## Screening crystals that contain boron for a target density

Task: find which of 11 crystals that contain boron has a density of 5.3 g/cm³, within 0.2 g/cm³. Density is calculated one candidate at a time with PBE in the unnamed plane-wave code. Each candidate's mean atomic mass is known in advance:

\begin{tabular}{lr}
\hline
candidate & mean atomic mass (u) \\
\hline
MgB4C (Cmmm) & 13.3 \\
CrCdB3 (P4mm) & 39.4 \\
Ga2B3 (R-3m) & 34.4 \\
SiB2 (P4/mmm) & 16.6 \\
BTe3 (Cu3Au type) & 98.4 \\
Ag2B3 (R-3m) & 49.6 \\
Pd4B (P6/mmm) & 87.3 \\
HfB10 (P4/mmm) & 26.1 \\
Al2B3N5 (I4/mmm) & 15.6 \\
SiB5 (P6/mmm) & 13.7 \\
GaB2 (P6\_3/mmc) & 30.4 \\
\hline
\end{tabular}

In earlier results for crystals that contain boron, the mean atomic mass and the density mostly rise together. A candidate with a higher mean atomic mass is therefore expected to have a higher density. The search starts with Ag2B3: density is 7.1 g/cm³. The value is too high. HfB10, whose mean atomic mass is lower at 26.1 u, gives 4.5 g/cm³. A straight line through the last two results puts the target at a mean atomic mass of about 33.3 u. Closest among those left is Ga2B3 (34.4 u), which gives 5.4 g/cm³. This is close enough to 5.3 g/cm³. The crystal sought has been found after three runs.